**Selecting from crystals of space group F-43m by density of states near the Fermi level**

The aim is to find which of 8 crystals of space group F-43m has a density of states near the Fermi level of 0.36 states/eV per atom, to within 0.04 states/eV per atom. The density of states near the Fermi level is calculated for one candidate at a time with optB88-vdW in VASP 6.6.1. Structural relaxation was carried out separately, with PBE, before these values were calculated. Known values of mean atomic mass for the candidates are as follows.

```
candidate  mean atomic mass (u)
CoNi2Pd                    70.7
MgAu4Sn                   155.1
MgPt4Sn                   153.9
TiTaCuRu                   98.4
LaMgAlAu                   96.8
FeCoNi2                    58.0
CoNi2Ru                    69.3
MnCoNi2                    57.8
```

Earlier results for crystals of space group F-43m show that those with a higher mean atomic mass mostly have a lower density of states near the Fermi level, which guides the choice of candidate.

TiTaCuRu is tried first and gives 0.82 states/eV per atom. Since this lies above the target, the next candidate is MgPt4Sn, with a higher mean atomic mass of 153.9 u. It gives 0.69 states/eV per atom. Too high, so MgAu4Sn is chosen next for its higher mean atomic mass of 155.1 u. Its result is 0.38 states/eV per atom. This is the crystal being sought, so the search ends here.